Which of 11 crystals of space group P4/mmm has a mean nearest-neighbour distance of 3.601 Å, within 0.030 Å? The mean nearest-neighbour distance is calculated with PBE in Quantum ESPRESSO, one candidate at a time. For every candidate the mean atomic mass is known beforehand. It is given below.

| candidate | mean atomic mass (u) |
|---|---|
| TiAl5CoW | 53 |
| Al4Fe2CoRh | 48 |
| Rb2Zr2O5 | 48 |
| MnPd | 81 |
| Ba2MnCrO6 | 48 |
| NaTlI2 | 120 |
| BaCaO2 | 52 |
| LaAl2BiO6 | 50 |
| RbWAs2F | 88 |
| Co2AgIr | 104 |
| ScTa | 113 |

For crystals of space group P4/mmm, a higher mean atomic mass has mostly been found together with a larger mean nearest-neighbour distance in earlier results. The next candidate was selected on this basis. Ba2MnCrO6 is calculated first: 2.128 Å. Below target, hence a candidate with a higher mean atomic mass: NaTlI2 (mean atomic mass 120 u) gives 3.589 Å. The crystal sought is therefore this one. No further candidates were examined.